### Screening crystals of three elements for a target maximum zone-centre phonon frequency without LO shift

Which of 14 crystals of three elements has a maximum zone-centre phonon frequency without LO shift of 562.2 cm⁻¹, to within 30.0 cm⁻¹? To answer this, candidates are calculated one after another with r2SCAN in the unnamed code.

For each candidate, the volume per atom is available from earlier calculations. The values are as follows.

```
candidate  structure  volume per atom (Å³)
Nb2CN           R-3m                11.077
Na3CrF6        P-31c                13.389
Zn6SnO8        Fm-3m                10.643
TaAlCu2       P4/mmm                13.745
Si2GeN4           P1                11.055
Y3NbO7          Pnma                13.232
MgSiSe3          R-3                21.273
In4SbAs3        Amm2                30.183
Ti4C3N         Pm-3m                 9.946
Mg2SiO4       spinel                 9.356
ZrHfC2        P4/mmm                12.780
NbBO4       I4_1/amd                 8.876
Mg2AsH        P4/mmm                16.101
Ga4Sb3As        Amm2                27.309
```

The choice of candidates is guided by earlier results for crystals of three elements, in which a larger volume per atom mostly accompanies a lower maximum zone-centre phonon frequency without LO shift. The first candidate is Ti4C3N, with a calculated maximum zone-centre phonon frequency without LO shift of 614.0 cm⁻¹. Since the result is too high, the search moves to a larger volume per atom. The candidate Nb2CN, whose volume per atom is 11.077 Å³, gives 678.2 cm⁻¹. With Nb2CN, the result moves in the opposite direction to that suggested by the rule of thumb. The volume per atom is clearly not all that counts, and the search continues with the remaining candidates. Since the result is too high, the search moves to a larger volume per atom. The candidate TaAlCu2, whose volume per atom is 13.745 Å³, gives 299.0 cm⁻¹. Since the result is too low, the search moves to a smaller volume per atom. The candidate ZrHfC2, whose volume per atom is 12.780 Å³, gives 566.7 cm⁻¹. This crystal therefore meets the target of 562.2 cm⁻¹, and the search concludes after four runs.